**Adjusting strain along [001] under uniaxial stress to reach a target volume per atom for SiSn (Pmma)**

At which strain along [001] under uniaxial stress does the volume per atom of SiSn (Pmma) come to 26.98 Å³ within 0.01 Å³? This was determined from a series of WC calculations performed with SIESTA 5.4.2. Runs are available at -3, -2, -1 and 0 % and at no other settings.

The initial setting of -3 % results in 26.79 Å³. Because stretching a crystal usually gives it more volume, a result that is too low points towards -2 %. The calculation at that setting gives 26.89 Å³. A linear estimate based on the last two points places the target near -1.1 %. We therefore ran at -1 %, the closest setting available, and obtained 26.98 Å³. This meets the target within the tolerance, and the search is therefore complete.